Exercise: which of 13 crystals that contain carbon has a density of 4.0 g/cm³, within 0.2 g/cm³? The density is calculated with GFN1-xTB in tblite, one candidate at a time. Known beforehand is the mean atomic mass of every candidate:

| candidate | mean atomic mass (u) |
|---|---|
| Si7GeSnC7 (P3m1) | 30 |
| Si3Ge4Sn2C (P3m1) | 62 |
| Ge9Sn2C (Cm) | 75 |
| V3WC4 (P-3m1) | 48 |
| SiC5 (P-3m1) | 15 |
| Ti3MoC4 (I4/mmm) | 36 |
| Ge3C (P6_3mc) | 57 |
| Si4Ge2PbC3 (P3m1) | 50 |
| ZrSi6C7 (I-4m2) | 25 |
| NbSi5Ge3C3 (P3m1) | 41 |
| SiGe8C (Imm2) | 62 |
| Si6GeC5 (Pm) | 25 |
| HfV5CN5 (P3m1) | 43 |

Earlier results for crystals that contain carbon show mean atomic mass and density mostly rising together: a higher mean atomic mass, a higher density. The next candidate is chosen accordingly.

Calculating Si6GeC5 first yields a density of 3.2 g/cm³. To bring the value up, we choose a higher mean atomic mass. Ti3MoC4 has 36 u and gives 6.1 g/cm³. The last two results, on a straight line, meet the target at a mean atomic mass of about 28 u. Nearest among those left: Si7GeSnC7, 30 u, giving 3.9 g/cm³. This is the crystal sought, found after three runs.